Using PySCF 2.15.1 with PBE, candidates from 13 crystals that contain sulfur are calculated one by one until the band gap matches 1.77 eV within 0.09 eV. Structures were not relaxed with the method used here but earlier, with PBEsol.

Below, the known mean atomic mass of each candidate is listed:

```
candidate   structure  mean atomic mass (u)
Ga2HgS4           I-4                 66.90
Al2SeS         Pmn2_1                 41.25
TaNbPb2S4       P-6m2                102.06
Pd4S          P-42_1c                 91.55
Cd6Te2Se3S       P3m1                 99.89
CaS         rock salt                 36.07
LaNdS2         P4/mmm                 86.82
Sn2SeS         Pmn2_1                 87.11
Eu2SeS         P4/mmm                103.74
K5PS4Cl2         Amm2                 35.47
Cd2TeS           R-3m                 96.12
Sn2SeS         P2_1/c                 87.11
In2S3            Imm2                 65.16
```

Among crystals that contain sulfur, earlier results show that a higher mean atomic mass mostly goes with a smaller band gap. We use this to choose the next candidate.

First, K5PS4Cl2 is calculated, giving 2.75 eV. With the value above the target, In2S3 is chosen for its higher mean atomic mass of 65.16 u. It yields 0.74 eV. Too low. A lower mean atomic mass is needed, so Al2SeS (41.25 u) is next, giving 1.78 eV. This crystal matches the target of 1.77 eV within the tolerance, so it is the one we were looking for.